## YSc2InO6 (R3): the biaxial strain in the (0001) plane required for a specified band gap

Calculations with LDA in SIESTA 5.4.2 were used to establish the biaxial strain in the (0001) plane at which YSc2InO6 (R3) attained a band gap of 3.57 eV, with a tolerance of 0.02 eV. The grid of settings comprised 0, +0.5, +1 and +1.5 % only.

A first calculation was made at +1.5 % and gave 3.25 eV. A value that was too low came from the first run, which used an extreme setting. The remaining settings all lay on one side, so +1 % was taken next, with a result of 3.37 eV. A linear estimate from the last two runs placed the target near +0.17 %, so the next run was made at 0 %, the closest available setting. It gave 3.57 eV. This was within the tolerance, and the search ended.